**LaAlO3 (cubic perovskite): finding the strain along [111] under uniaxial stress that gives the wanted mean nearest-neighbour distance**

Here we look for a strain along [111] under uniaxial stress that brings the mean nearest-neighbour distance of LaAlO3 (cubic perovskite) to 2.0388 Å. The tolerance is 0.0007 Å. The runs use r2SCAN in VASP. Pick from -1.6, -0.8, 0, +0.8 and +1.6 %. Those are the only settings we can run.

The first try is at 0 %, and it gives 2.0486 Å.
The last value was too high. Since stretching a crystal usually moves its atoms apart, the right move is toward -0.8 %. The result there is 2.0436 Å.
A straight line through the last two points meets the target at roughly -1.57 %. So we try -1.6 % next. The result is 2.0386 Å.
That is within the tolerance, so the search stops here.